Using PBE in VASP, we searched for the biaxial strain in the (10-10) plane at which the Fermi velocity of PtTe2 (CdI2 type) came to 5.326 ×10⁵ m/s, within 0.009 ×10⁵ m/s. Calculations could be done only for the settings -1.5, -1, -0.5 and 0 %, and no values between or beyond these were available.

A first run was made at 0 %. It gave 5.264 ×10⁵ m/s. With the first result too low at the outermost setting, only one direction was left to search. I then ran −1 %, and it gave 5.388 ×10⁵ m/s.

The last two runs, joined by a straight line, pointed to about −0.50 %. Since the nearest available setting was −0.5 %, the run was made there. It gave 5.328 ×10⁵ m/s. This was within the tolerance of the target, so the search ended.